The task: among 9 crystals that contain silicon, find a crystal with a volume per atom of 13.77 Å³, within 0.20 Å³. MACE 0.3.16 with MACE-MPA-0 calculates one candidate after another.

We start from the mean atomic mass of each candidate, which the table gives:

```
candidate   structure  mean atomic mass (u)
FePdSi2          P2_1                 54.61
CrMoSi4          C2/m                 43.38
TiTaSi2          Cmmm                 71.25
CeNiSi2          Cmcm                 63.75
Zr5Si3       P6_3/mcm                 67.55
EuRh2SiAs        Cmcm                 92.16
Ni4SiGe3         I4mm                 60.09
Co2IrSi6         Immm                 53.18
TiPtRu3Si5       P4mm                 68.66
```

The choice follows a trend from earlier results for crystals that contain silicon: those with a higher mean atomic mass mostly have a larger volume per atom.

We begin with TiTaSi2 and obtain 15.14 Å³.

This is too high, so the next candidate has a lower mean atomic mass: CeNiSi2, with 63.75 u. It gives 17.15 Å³.

Against the rule of thumb, CeNiSi2 takes us further from the target. The mean atomic mass does not decide the outcome alone. Since the value is too high, we choose CrMoSi4, with a lower mean atomic mass of 43.38 u. The calculation gives 12.91 Å³.

Joining the last two results by a straight line, we expect the target at a mean atomic mass of about 47.51 u. Co2IrSi6, at 53.18 u, lies nearest and gives 13.78 Å³.

This crystal is therefore the one the search looks for.